The aim was to find the biaxial strain in the (0001) plane at which the effective hole mass of W4Se7S (P3m1) reached 0.959 mₑ within 0.009 mₑ. This was determined from rev-vdW-DF2 calculations in VASP. The grid of settings comprised 0, +0.8, +1.6 and +2.4 % only.

A first calculation was made at 0 % and gave 1.066 mₑ. The starting run was made at the end of the available range, and its value was too high. Only settings on one side were left, and +1.6 % was tried next. It gave 0.964 mₑ. The result met the target of 0.959 mₑ within the tolerance, so no further runs were made.